One candidate at a time, the elastic constant C11 of 13 crystals of two elements is calculated with PET-MAD-S 1.6 in UPET until one comes to 103.5 GPa, within 8.0 GPa. The mean nearest-neighbour distance of each candidate is known from previous calculations:

```
candidate           mean nearest-neighbour distance (Å)
Zn3O4 (Fd-3m)                                    1.9742
V4P (Pm-3m)                                      2.3183
TiCu (R-3m)                                      2.7004
TaAl3 (I4/mmm)                                   2.7149
CuCl (zinc blende)                               2.3160
BaF2 (fluorite)                                  2.6803
KBr (CsCl type)                                  3.4510
YPb2 (P6/mmm)                                    3.2289
LiAs (P4/mmm)                                    2.8248
Mg2Cu5 (I4/mmm)                                  2.5707
La3Mg (Cu3Au type)                               3.5992
PbSe (wurtzite)                                  2.9927
Si2Sn (P-3m1)                                    2.4208
```

The choice follows a trend seen in earlier results for crystals of two elements: where the mean nearest-neighbour distance is larger, the elastic constant C11 is mostly lower.

Run 1 is Si2Sn. Its elastic constant C11 is 118.6 GPa.

To bring the value down, BaF2 is taken next, with a larger mean nearest-neighbour distance of 2.6803 Å. It gives 95.3 GPa.

From the last two points, a linear estimate points to a mean nearest-neighbour distance of roughly 2.5890 Å. Mg2Cu5, with 2.5707 Å, is the nearest candidate left. Its result is 101.8 GPa.

The target value 103.5 GPa is met by this crystal, and the search stops.